### Selecting one of the crystals that contain aluminium by its band gap

Which of 11 crystals that contain aluminium has a band gap of 0.7 eV, within 0.1 eV? The band gap is calculated for one candidate at a time with r2SCAN in VASP 6.6.1. Known mean nearest-neighbour distances from earlier calculations, one per candidate:

| candidate | structure | mean nearest-neighbour distance (Å) |
|---|---|---|
| Al4CoPt | I422 | 2.52 |
| TaVAl2O8 | P2 | 1.84 |
| AlInAg2W4O16 | P2 | 1.89 |
| Al2InP3 | I-4m2 | 2.40 |
| Al2Ag2TeSe3 | C2 | 2.49 |
| Y2ScAlN4 | P2/m | 2.26 |
| TaAlCo | Cmmm | 2.66 |
| Nb3Al | Pm-3n | 2.67 |
| AlB2P3 | I-4m2 | 2.06 |
| Al3As2N | I-4m2 | 2.21 |
| Al2CoRu | P4/mmm | 2.51 |

In earlier results on crystals that contain aluminium, the band gap was mostly smaller for those with a larger mean nearest-neighbour distance. This trend guides the choice. The first candidate is AlB2P3, with a band gap of 0.9 eV. The value is too high. Moving to a larger mean nearest-neighbour distance, we take Al3As2N, whose mean nearest-neighbour distance is 2.21 Å, and obtain 0.7 eV. This crystal is the one that was looked for, so the search ends after two runs.